This search looks for the biaxial strain in the (100) plane giving FeCo2NiB2 (Fmm2) a density of states near the Fermi level of 0.95 states/eV per atom, with a tolerance of 0.01 states/eV per atom. Each run is a PBE calculation in GPAW. These runs used structures relaxed previously with PBEsol. Worth bearing in mind that runs are limited to -3, -2, -1 and 0 %.

A first calculation at 0 % comes out at 1.01 states/eV per atom.

Value too high on the first run, at the limit of the range. With only one side left to try, -1 % is the obvious next step. It returns 0.98 states/eV per atom.

A straight line through the last two runs reaches the target at about -2.0 %. The nearest setting available is -2 %, which gives 0.95 states/eV per atom.

Inside the tolerance, so no further runs are needed. Three runs in all.